**Searching crystals that contain zirconium for a chosen transverse speed of sound**

To find which of 12 crystals that contain zirconium reached a transverse speed of sound of 3.283 km/s, within 0.100 km/s, candidates were calculated singly with SevenNet-0 in SevenNet.

Earlier calculations had already given the mean nearest-neighbour distance of each candidate, as listed below.

```json
[
  {"candidate": "Mg2ZrSiO6 (R3)", "mean nearest-neighbour distance (Å)": 1.900},
  {"candidate": "Ba2ZrNbO6 (P4/mmm)", "mean nearest-neighbour distance (Å)": 2.258},
  {"candidate": "ZrSiN2O (Cm)", "mean nearest-neighbour distance (Å)": 1.784},
  {"candidate": "ZrMnAlCo (F-43m)", "mean nearest-neighbour distance (Å)": 2.650},
  {"candidate": "ErZrHf2 (Pmm2)", "mean nearest-neighbour distance (Å)": 3.184},
  {"candidate": "Zr4CrC2N3 (I4/mmm)", "mean nearest-neighbour distance (Å)": 2.212},
  {"candidate": "Zr2SN (P4/mmm)", "mean nearest-neighbour distance (Å)": 2.455},
  {"candidate": "ZrWN (P3m1)", "mean nearest-neighbour distance (Å)": 2.221},
  {"candidate": "ZrHf3WMoN6 (R3)", "mean nearest-neighbour distance (Å)": 2.224},
  {"candidate": "Zr3HfN4 (Pm-3m)", "mean nearest-neighbour distance (Å)": 2.299},
  {"candidate": "ZrHf3Mo2N6 (R3)", "mean nearest-neighbour distance (Å)": 2.225},
  {"candidate": "ZrV2 (cubic Laves)", "mean nearest-neighbour distance (Å)": 2.752}
]
```

The choice of candidates drew on a pattern seen earlier in crystals that contain zirconium: where the mean nearest-neighbour distance was larger, the transverse speed of sound was mostly lower.

1. The calculation for ZrWN, the first candidate, gave 2.449 km/s.
2. Too low, and the search moved to a smaller mean nearest-neighbour distance, choosing Mg2ZrSiO6 (1.900 Å), which gave 4.332 km/s.
3. A linear estimate from the last two results pointed to a mean nearest-neighbour distance of roughly 2.079 Å. The closest candidate left was Zr4CrC2N3 (2.212 Å), which gave 4.064 km/s.

That was where the search stopped. Both the earlier results and the guiding rule pointed to a mean nearest-neighbour distance between 2.212 Å and 2.221 Å, but none of the remaining candidates sat in that window. Zr4CrC2N3 had come closest, at 4.064 km/s.